Goal of this workflow: a mean nearest-neighbour distance of 2.787 Å (within 0.001 Å) for GaSbTeSe2 (single layer), reached by adjusting the biaxial strain in its plane. Each run is a PW91 calculation in VASP. Calculations are possible at -0.5, 0, +0.5 and +1 %, and at no other settings.

Running at 0 % first, we obtain 2.792 Å. Running -0.5 % next gives 2.786 Å. This setting was chosen because the value was too high and stretching a crystal usually moves its atoms apart. The result falls within the tolerance, which completes the search.